Objective: the share of N replaced by C at which Nb4N3 (I4/mmm) has a volume per atom of 11.79 Å³, to within 0.03 Å³. Method: PET-OMAD-S as implemented in UPET 0.3.1. Calculations are available only at the following settings: 0, 16.7, 50, 83.3 and 100 %.

Starting at 50 %, the calculation returns 12.01 Å³.

The result is above the target. A single run does not indicate the direction, so 83.3 % is tested next, giving 12.23 Å³.

Taking the last two results as linear gives about 17 % for the target. The nearest available setting is 16.7 %, with 11.79 Å³.

This lies within the tolerance, and the search ends.

The complete run sequence, in order of execution, is given below.

```
share replaced (%)  volume per atom (Å³)
50                                 12.01
83.3                               12.23
16.7                               11.79
```